Among 11 crystals that contain lead, I want one whose minimum direct gap is 0.579 eV, within 0.090 eV. I run LAK in VASP, one candidate after another. Before computing the values, I relaxed the structures with PBEsol. The table gives the known mean atomic mass of every candidate.

| candidate | mean atomic mass (u) |
|---|---|
| HfGePbO6 (P2) | 61.6 |
| SrZr2Nb2Pb2O12 (R-3m) | 55.9 |
| Pb3SeS2 (I4/mmm) | 127.4 |
| Pb2SeS (P4mm) | 131.4 |
| SnPb4Se5 (R-3m) | 134.2 |
| SnPb2TeS2 (Imm2) | 120.8 |
| Pb2TeSe (R-3m) | 155.2 |
| TiSnPb2O6 (I4mm) | 67.7 |
| Sn2Pb4Te3Se3 (Cm) | 140.5 |
| Ti2SnPb3O9 (P4/mmm) | 65.3 |
| PbTe (rock salt) | 167.4 |

Previous results for crystals that contain lead link mean atomic mass and minimum direct gap. Those with a higher mean atomic mass mostly have a smaller minimum direct gap, and I choose on that basis.

I begin with HfGePbO6 and get a minimum direct gap of 2.557 eV. Too high. Moving to a higher mean atomic mass, the next choice is Sn2Pb4Te3Se3 (140.5 u), which yields 0.643 eV. This crystal meets the target. Done after two runs.